The aim is to find the pressure that gives CoAgPtRu (Pmmm) a density of 13.43 g/cm³, within 0.01 g/cm³. This is worked out with a series of calculations using MACE-MPA-0 in MACE 0.3.16. The possible settings are 0, 1.5, 3 and 4.5 GPa. Runs at other values are not an option.

We start at 0 GPa and get 13.23 g/cm³.

Physics gives a clear hint here, since pressure raises the density. As the value so far is too low, the next step is 1.5 GPa, which yields 13.33 g/cm³.

The linear estimate from the last two runs is about 3.0 GPa. The nearest setting to that is 3 GPa, and the run there gives 13.43 g/cm³.

That is close enough, and the search ends.

For reference, here are all the runs, in the order they were carried out.

```
pressure (GPa)  density (g/cm³)
0                         13.23
1.5                       13.33
3                         13.43
```